A worked example: screening crystals of space group Fm-3m that contain fluorine by volume per atom

We have 15 crystals of space group Fm-3m that contain fluorine, and we want to find one with a volume per atom of 23.75 Å³, within 0.30 Å³. The volume per atom is calculated with SevenNet-0 in SevenNet, one candidate at a time. For each candidate, the mean atomic mass is already available. The table below lists it.

```
candidate  mean atomic mass (u)
K2TeBrF6                     40
Cs2NaFeF6                    46
ZrNiF6                       33
Rb2CrAgF6                    44
Na3ScF6                      23
Cs2GaAgF6                    56
Cs3FeF6                      57
Cs3CoF6                      57
K2SiF6                       24
Tl3BiF6                      94
KNa2CoF6                     26
Rb3CeF6                      51
Cs2GeF6                      50
ZrCuF6                       34
Cs2ScInF6                    54
```

Earlier results for crystals of space group Fm-3m that contain fluorine show that those with a higher mean atomic mass mostly have a larger volume per atom as well. We can use this to guide our choice among the candidates.

We start with ZrCuF6, whose volume per atom comes out as 16.78 Å³. Since the value is too low, a crystal with a higher mean atomic mass is chosen next. This is Cs3FeF6, with 57 u, and it gives 22.26 Å³. Too low, so next comes Tl3BiF6 with a higher mean atomic mass of 94 u, giving 23.69 Å³. This lies close enough to 23.75 Å³, so the search ends with this crystal after three runs.